I looked for the biaxial strain in the (0001) plane at which Hf3Ge3N8 (P-6) has a band gap of 1.355 eV, within 0.008 eV. The runs used PBEsol in CP2K. I didn't relax the structures with the method used here. They had been relaxed with r2SCAN beforehand. Keep in mind that the settings are limited to -3, -2, -1 and 0 %.

I started at 0 %. That gave 1.524 eV.

The value from the first run was too high, and that run already used an extreme setting. So the search can only go one way. -2 % comes next and gives 1.450 eV.

The step helped but fell short. So I went further, to -3 %. That gave 1.359 eV.

So -3 % does it, with 1.359 eV. In total I needed three runs.